The question is which thickness of a film with (100) faces gives TiO2 (Pbcn) a surface energy of 1.292 J/m², to within 0.005 J/m², and it is answered by PBEsol calculations in VASP 6.6.1. Calculations are available only at 4.5, 6.8, 9.1 and 11.3 Å, so the answer has to be chosen from among these settings.

The first run, at 4.5 Å, gives 1.230 J/m².
We started at one end of the available settings, and the value there is too low. Only the settings on the opposite side can help, so the next run uses 6.8 Å and yields 1.293 J/m².
The result agrees with 1.292 J/m² to within the tolerance, and no further runs are needed.